Which of these 9 crystals that contain mercury reaches a volume per atom of 34.442 Å³, to within 0.400 Å³? Candidates were calculated one by one, PBEsol in VASP. For guidance, the known mean atomic mass of every candidate is listed below.

| candidate | mean atomic mass (u) |
|---|---|
| Cu2HgSnS4 (I-42m) | 71.83 |
| Zn2HgO3 (Cm) | 63.22 |
| Cd7HgTe8 (Cm) | 125.52 |
| Mn4Hg2TeSe5 (P3m1) | 95.28 |
| CaHg2As2 (I4/mmm) | 118.22 |
| MgZnHg6Se2S6 (Cm) | 102.72 |
| HgSnTeSe (R3m) | 131.47 |
| HgTe (P3_221) | 164.09 |
| GaCuHg2S4 (Ama2) | 82.84 |

In crystals that contain mercury, the mean atomic mass and volume per atom have mostly moved together in earlier results: a higher mean atomic mass, a larger volume per atom. That is used to pick the next candidate.

Starting with Mn4Hg2TeSe5, the volume per atom comes out as 26.788 Å³. That is below target. Next is Cd7HgTe8, with a higher mean atomic mass of 125.52 u. Result: 34.281 Å³. This crystal meets the target within the tolerance. Total: two runs.